The shear strain between [001] and [110] required for the mean nearest-neighbour distance of AlB3Sb4 (P-43m) to reach 2.334 Å, within a tolerance of 0.001 Å, is located by a series of CHGNet 0.3.0 runs in the chgnet package. The accessible settings were limited to 0, +2.25, +4.5 and +6.75 %, and no intermediate values were considered.

At 0 %, a value of 2.356 Å is obtained. The value from the first run at an extreme setting was found to be too high, which left settings on one side only. +4.5 % was taken next and gave 2.342 Å. A linear estimate from the last two runs places the target near +7.1 %, so the closest available setting, +6.75 %, is used next and yields 2.334 Å. With this value, the target of 2.334 Å is reached within the tolerance after three runs, and the search was stopped.